A target effective electron mass among crystals of space group I-42m

Which of 10 crystals of space group I-42m has an effective electron mass of 0.178 mₑ? A deviation of up to 0.030 mₑ is accepted. The effective electron mass is computed with PBEsol in GPAW, for one crystal after another. Earlier calculations give the minimum direct gap for every candidate. They are listed below.

```
candidate   minimum direct gap (eV)
Ca2GaAgTe4                     1.30
Hf3SiO8                        4.79
BaAl2SnO6                      0.87
B4Sb2AsP                       0.75
Na2CdSnS4                      2.04
LaYSc2O6                       3.26
NaAlCd2Te4                     1.17
GaCd2CuS4                      0.59
RbLaSn2O6                      1.58
Al4Sb2AsP                      0.62
```

Earlier results for crystals of space group I-42m show that those with a larger minimum direct gap mostly have a larger effective electron mass. This guides the choice of candidates.

The first candidate is RbLaSn2O6. Its effective electron mass comes out as 0.324 mₑ. Since the value is too high, the next crystal needs a smaller minimum direct gap. NaAlCd2Te4 has a minimum direct gap of 1.17 eV. Its calculated value is 0.122 mₑ. Fitting a straight line to the last two results gives a minimum direct gap of about 1.28 eV. Of the candidates left, Ca2GaAgTe4 is closest, with 1.30 eV. It yields 0.182 mₑ. This value, 0.182 mₑ for Ca2GaAgTe4, lies within the tolerance. The search is complete after three runs.